### The electron affinity of films that contain sodium: a screening for a specified value

Calculations with HSE06@PBE in GPAW are used to find which of 13 films that contain sodium has an electron affinity of 2.4 eV to within 0.1 eV, treating one candidate at a time. The geometries were not optimized with the present method. They had been relaxed with LDA in advance. The following table gives, for each candidate, the band gap taken from earlier calculations.

| candidate | crystal structure | film | band gap (eV) |
|---|---|---|---|
| KNa2TlH4(110) | – | 10 Å, Tl at the surface | 2.190 |
| Na4Br2O(001) | I4/mmm | 14.5 Å | 3.770 |
| NaF(001) | rock salt | 11.3 Å | 7.850 |
| NaSnP(11-20) | P6_3mc | 3.8 Å | 1.227 |
| Na2S(110) | antifluorite | 11.3 Å | 3.264 |
| NaNbO3(11-20) | R3c | 10.8 Å | 4.546 |
| NaAg2SbS4(100) | I-42m | 6.1 Å | 2.434 |
| KNa2AgH4(110) | – | 10 Å, Ag at the surface | 2.189 |
| KNaH2(110) | – | 10 Å, K at the surface | 3.800 |
| NaLiNb2O6(0001) | – | 9 Å, Na at the surface | 5.527 |
| Na2BrCl(11-20) | R-3m | 15.9 Å | 5.284 |
| NaCNO(11-20) | R3m | 6.9 Å | 5.927 |
| RbKNa2H4(110) | – | 10 Å, Rb at the surface | 3.230 |

In earlier results for films that contain sodium, the band gaps and electron affinities mostly move in opposite directions: a larger band gap goes with a smaller electron affinity. The search draws on this.

For NaAg2SbS4(100), the first candidate, the result is 3.5 eV.

To bring the result down, a candidate with a larger band gap is needed. The next calculation is for NaNbO3(11-20), with a band gap of 4.546 eV, and gives 3.2 eV.

As the value is too high, a candidate with a larger band gap is selected, namely NaCNO(11-20), with 5.927 eV. Its result is 1.3 eV.

A straight line through the last two results puts the target at a band gap of about 5.127 eV. Of the remaining candidates, Na2BrCl(11-20) comes closest (5.284 eV), and it gives 1.6 eV.

The search is concluded without a match. On the basis of the results so far and the rule guiding the search, the desired crystal should have a band gap between 4.546 eV and 5.284 eV, yet none of the untried candidates falls within that interval. The closest result was that of Na2BrCl(11-20), at 1.6 eV.